### Finding the pressure at which K2ReCl2F4 (P4/mmm) reaches a set net spin moment per atom

For K2ReCl2F4 (P4/mmm), find the pressure at which the net spin moment per atom comes to 0.306 μB within 0.003 μB. Each run is a calculation with PBE in GPAW. Results can be obtained for 0, 1.5, 3, 4.5 and 6 GPa, and for no other settings.

Starting at 0 GPa, the result is 0.390 μB.

At the outermost setting the value was already too high. The remaining settings therefore all lie on one side, and 3 GPa comes next, giving 0.312 μB.

Right direction, too short a step: 4.5 GPa is tried next and gives 0.304 μB.

Here the result meets the target of 0.306 μB within the tolerance, and the search is finished.